PBE calculations in CP2K 2026.2 locate the pressure that gives CrNiSe2 (P-3m1) a Fermi velocity of 3.610 ×10⁵ m/s, within 0.010 ×10⁵ m/s. A prior PBEsol relaxation fixes the structures used here. The available runs cover 0, 2.5, 5 and 7.5 GPa and no settings in between.

The first run, at 0 GPa, gives 3.404 ×10⁵ m/s.

The first run takes the outermost setting and undershoots the target. With settings available on one side only, 5 GPa comes next and produces 3.607 ×10⁵ m/s.

This is close enough to 3.610 ×10⁵ m/s to meet the tolerance, so no further runs follow.